Finding a crystal with the right ionisation energy among films that contain indium

Among 11 films that contain indium, which one has an ionisation energy of 5.15 eV, within 0.08 eV? We calculate the ionisation energy one candidate at a time with r2SCAN in the unnamed code. Earlier calculations provide the band gap for all of the candidates, collected in this table:

<table>
<tr><th>candidate</th><th>crystal structure</th><th>film</th><th>band gap (eV)</th></tr>
<tr><td>Sc4InN5(110)</td><td>I4/mmm</td><td>6.8 Å</td><td>1.37</td></tr>
<tr><td>AlGa4InN6(010)</td><td>Cm</td><td>4.9 Å</td><td>1.59</td></tr>
<tr><td>InP(110)</td><td>zinc blende</td><td>16.9 Å</td><td>1.34</td></tr>
<tr><td>Al2GaIn2As5(11-20)</td><td>R3m</td><td>6.2 Å</td><td>0.72</td></tr>
<tr><td>ScInN2(110)</td><td>P4/mmm</td><td>4.5 Å</td><td>0.28</td></tr>
<tr><td>GaInP2(110)</td><td>Pmn2_1</td><td>3.6 Å</td><td>0.48</td></tr>
<tr><td>AlInO3(10-10)</td><td>P6_3/mmc</td><td>8.5 Å</td><td>1.97</td></tr>
<tr><td>In5Sb3P2(110)</td><td>–</td><td>12 Å, P at the surface</td><td>0.48</td></tr>
<tr><td>InGaZnO4(11-20)</td><td>R3m</td><td>6.6 Å</td><td>2.11</td></tr>
<tr><td>AlInCu2O4(11-20)</td><td>P-3m1</td><td>6.2 Å</td><td>0.72</td></tr>
<tr><td>In2SbAs(110)</td><td>I-42d</td><td>6.7 Å</td><td>0.54</td></tr>
</table>

We lean on earlier results for films that contain indium here, which show that those with a larger band gap mostly also have a higher ionisation energy.

We start with AlInO3(10-10), and its ionisation energy comes out as 5.90 eV.

The value lies above the target. A crystal with a smaller band gap should help, so Sc4InN5(110) (1.37 eV) is next, giving 3.94 eV.

A straight line through the last two results puts the target at a band gap of about 1.74 eV. Among the candidates left, AlGa4InN6(010) comes nearest with 1.59 eV, and it gives 5.89 eV.

If you put the results up on the board next to the rule that guided the search, they say the band gap of the crystal we are looking for ought to lie between 1.37 eV and 1.59 eV. When we check the candidates we have not tried yet, though, none of them lands in that range. The nearest result was 5.89 eV, which came from AlGa4InN6(010).